GaInO3 (R-3) and pressure: a step-by-step search for a wanted band gap

The task is to find the pressure at which GaInO3 (R-3) has a band gap of 1.829 eV, give or take 0.030 eV. We use LDA in GPAW and try one setting after another. It is important to know that the atomic positions and cell shapes came from an earlier relaxation with PBEsol. Only 0, 4, 8 and 16 GPa are available as settings for the runs, and any answer must be chosen from among them.

A first run at 8 GPa gives us 1.974 eV. So far the result is too high. With only one point we do not know which way the setting should move, so a second run at 4 GPa follows, giving 1.826 eV. The result lies within the tolerance, which means the search is finished. Reaching 1.829 eV took two runs. For a more precise answer, interpolation between the runs puts exactly 1.829 eV at about 4.08 GPa.